Which of 9 films with (10-10) faces has a surface energy of 1.549 J/m², within 0.060 J/m²? I calculate the surface energy candidate by candidate with PBEsol in the unnamed code. Earlier calculations give the following mean nearest-neighbour distance for the candidates.

```
candidate        crystal structure    film  mean nearest-neighbour distance (Å)
Al2Ru(10-10)             CdI2 type   4.9 Å                                2.453
ScAgGe(10-10)                P-62m   3.9 Å                                2.661
Sc2InN3(10-10)               P-3m1  14.0 Å                                2.142
Ca2PbF6(10-10)               P-3m1  13.7 Å                                2.296
WB3(10-10)                    R-3m   4.5 Å                                1.794
Zr2HfN3(10-10)               P-3m1   8.3 Å                                2.140
NiPd(10-10)                   R-3m   5.4 Å                                2.476
NiCu(10-10)                   R-3m   5.7 Å                                2.409
Fe2Co3Ge(10-10)              P-3m1   3.4 Å                                2.301
```

Earlier results for films with (10-10) faces show that those with a larger mean nearest-neighbour distance mostly have a lower surface energy. I use this to guide the choice of the next candidate.

For the first candidate, NiPd(10-10), the result is 2.069 J/m². With the result above the target, I go to a larger mean nearest-neighbour distance and calculate ScAgGe(10-10) (2.661 Å). It gives 1.547 J/m². The result is close enough to 1.549 J/m², so this crystal is my answer.